**The minimum direct gap of Na5BrCl4 (R-3m) as a function of biaxial strain in the (11-20) plane**

This section determines the biaxial strain in the (11-20) plane at which Na5BrCl4 (R-3m) attains a minimum direct gap of 4.148 eV, within 0.010 eV, using PBE+D3(BJ) calculations carried out in CP2K 2026.2. Geometries were taken from an earlier relaxation with PBEsol. Calculations are available at -1.2, 0, +1.2 and +2.4 % and at no other settings.

The search opens with a run at 0 %, which gives 4.261 eV.

Because one result cannot indicate the direction, and this one lies above the target, a second point at -1.2 % is calculated. It comes out at 4.303 eV.

The linear estimate from the last two runs is about +3.2 %, and the nearest available setting, +2.4 %, yields 4.040 eV.

Drawing a straight line through the two latest points, one expects the target at roughly +0.9 %. At +1.2 %, the nearest setting available, the calculation gives 4.152 eV.

With this result inside the tolerance, the search stops here, having taken four runs.